We search 10 point defects in crystals that contain gold for a defect formation energy of 0.974 eV within 0.080 eV, running PET-MAD-S 1.6 in UPET for one candidate after another. Known values of maximum shift of a host atom from earlier calculations are collected here for all candidates.

| candidate | crystal structure | defect | max. shift of a host atom (Å) |
|---|---|---|---|
| La2Au5Pd5 | P-3m1 | La vacancy, cell of 35 atoms | 0.667 |
| CuAuSn2 | P3m1 | Sn vacancy (site 2 of 6), cell of 35 atoms | 0.071 |
| Ag6AuPd | P4/mmm | Au-on-Pd antisite, cell of 32 atoms | 0.025 |
| In3Au2Sb | R3m | Sb-on-Au antisite (next to 5 In and 3 Sb), +2% biaxial strain in the (0001) plane, cell of 24 atoms | 0.185 |
| Al3CoAu | P3m1 | Al vacancy (11-fold site), cell of 29 atoms | 0.328 |
| Au2Bi | cubic Laves | Au vacancy, cell of 23 atoms | 0.116 |
| Au2S3I | R-3m | I vacancy, cell of 23 atoms | 0.040 |
| Cs4Au6S5 | P31m | S vacancy (3-fold site), cell of 29 atoms | 0.516 |
| Al4CuAu | Cccm | Au vacancy, cell of 35 atoms | 0.200 |
| In2Au2BiSb | P-4m2 | In vacancy (site 2 of 2), cell of 23 atoms | 0.135 |

Previous results for point defects in crystals that contain gold show maximum shift of a host atom and defect formation energy rising together in most cases, with a larger maximum shift of a host atom usually paired with a higher defect formation energy. This guides the selection.

1. For the La vacancy in La2Au5Pd5, the first candidate, the calculated defect formation energy is 4.521 eV.
2. That is too high, so a crystal with a smaller maximum shift of a host atom comes next: the Sn vacancy in CuAuSn2, with a maximum shift of a host atom of 0.071 Å. It gives 0.971 eV.

With this result, the sought crystal is found and the search is complete.